**Search for the share of Ca replaced by Ag that gives Ca (fcc) a target lattice parameter a**

The share of Ca replaced by Ag is to be found at which Ca (fcc) has a lattice parameter a of 4.2745 Å, within 0.0700 Å. Calculations are done with PBEsol in Quantum ESPRESSO 7.5. The available settings are limited to 0, 25, 75 and 100 %.

The first run is made at 0 %. Result: 5.4553 Å. An extreme setting was used first and produced a result above the target. Only one side of the range is left to search. 75 % gave 4.2890 Å. The target of 4.2745 Å is met within the tolerance. The search is complete after two runs.